For Si2GeSnO8 (Cmm2), the biaxial strain in the (001) plane is sought at which the band gap equals 3.756 eV to within 0.020 eV. The band gap is calculated with LAK using VASP 6.6.1. Calculations could be carried out only at the following settings: -3, -2, -1 and 0 %.

At -3 %, the result was 3.876 eV. Because the first run was made at the extreme setting and its result was too high, the search can proceed in one direction only. The run at -1 % followed and gave 3.619 eV. A straight line through the last two runs reaches the target at about -2.1 %. The nearest available setting, -2 %, gave 3.745 eV. This result falls within the accepted tolerance around the target of 3.756 eV. No further setting was tested.